### On the choice of number of layers for a given band gap of SnO (Pmn2_1)

This search seeks the number of layers for which SnO (Pmn2_1) has a band gap of 1.99 eV, with a tolerance of 0.05 eV. Each run is a revTPSS calculation performed in VASP. All structures were first relaxed using PBE+D3(BJ), and the present calculations were performed on these relaxed structures. Within this study, a crystal can be evaluated at 1, 2, 3 and 4 layers only.

Starting at 3 layers, one obtains 1.62 eV. The value is too low. Since one run alone does not indicate the direction, a further calculation is performed at 2 layers. It yields 1.99 eV. The run at 2 layers gives 1.99 eV, which lies within the tolerance. The search thus ends after two runs.